# Search among films with (11-20) faces for a given surface energy

Goal: find which of 11 films with (11-20) faces has a surface energy of 0.50 J/m², within 0.04 J/m². The surface energy is calculated for one candidate at a time with PBEsol in GPAW. Known mean nearest-neighbour distance of the candidates, taken from earlier calculations:

| candidate | crystal structure | film | mean nearest-neighbour distance (Å) |
|---|---|---|---|
| GaInTe2(11-20) | R-3m | 8.5 Å | 2.7926 |
| Si3C(11-20) | R3m | 8.3 Å | 2.0000 |
| CaCdF4(11-20) | R-3m | 7.6 Å | 2.2605 |
| V2C(11-20) | CdI2 type | 7.2 Å | 1.9758 |
| InBiTe2(11-20) | R-3m | 6.7 Å | 3.0596 |
| TaSi2C3(11-20) | P3m1 | 7.0 Å | 1.7977 |
| AuGe2SbTe5(11-20) | P3m1 | 6.4 Å | 2.7165 |
| BaZrPI(11-20) | R3m | 4.1 Å | 2.7505 |
| Li2S(11-20) | P6_3/mmc | 7.8 Å | 2.3118 |
| ZnSiN2(11-20) | R3m | 6.1 Å | 1.7528 |
| KZnP(11-20) | P6_3/mmc | 6.1 Å | 2.5469 |

Guide for the choice: in earlier results for films with (11-20) faces, mean nearest-neighbour distance and surface energy mostly move in opposite directions, a larger mean nearest-neighbour distance with a lower surface energy. Starting with CaCdF4(11-20): 0.59 J/m². The value lies above the target. A larger mean nearest-neighbour distance is called for, and Li2S(11-20), at 2.3118 Å, gives 0.49 J/m². That matches the target of 0.50 J/m² within the tolerance. Search done after two runs.